Lattice parameter a of LiO (P6_3/mmc) as a function of share of O replaced by S

Which share of O replaced by S gives LiO (P6_3/mmc) a lattice parameter a of 3.621 Å, within 0.040 Å? Runs with MACE-MPA-0 in MACE 0.3.16 settle it. Calculations can be done at 0, 25, 50, 75 and 100 % and at no other setting.

At 75 % the result is 3.812 Å. The value is above the target. With one run the direction is unknown, so a second run follows at 50 %. It gives 3.623 Å. Close enough to the target. Search finished after two runs.